We look among 8 crystals that contain nitrogen for one with a maximum atomic spin moment of 0.98 μB, within 0.10 μB. Each candidate is calculated separately with TPSS in VASP 6.6.1. Previous calculations have already given the volume per atom of all candidates, summarised below.

| candidate | volume per atom (Å³) |
|---|---|
| Mn2Hg2N (Cmmm) | 17.41 |
| TiTaCN (P-6m2) | 10.80 |
| TiNbVN3 (Imm2) | 9.89 |
| VN (zinc blende) | 11.03 |
| TiN (WC type) | 9.83 |
| TiNbCrN3 (Imm2) | 9.88 |
| HfMoN2F2 (P-4m2) | 11.05 |
| Mg2Mn2N (P4/mmm) | 14.14 |

Among crystals that contain nitrogen, a larger volume per atom has so far mostly gone with a larger maximum atomic spin moment. This guides the choice of the next candidate.

1. We start with HfMoN2F2 and obtain 1.76 μB.
2. The value exceeds the target, so TiN, with a smaller volume per atom of 9.83 Å³, comes next and gives 0.38 μB.
3. From the last two results, a linear estimate gives a volume per atom of about 10.36 Å³. Among the crystals not yet calculated, TiTaCN is closest with 10.80 Å³. Its result is 0.48 μB.
4. With the value too low, the next choice is VN, which has a larger volume per atom of 11.03 Å³ and gives 0.95 μB.

That makes it the crystal we set out to find.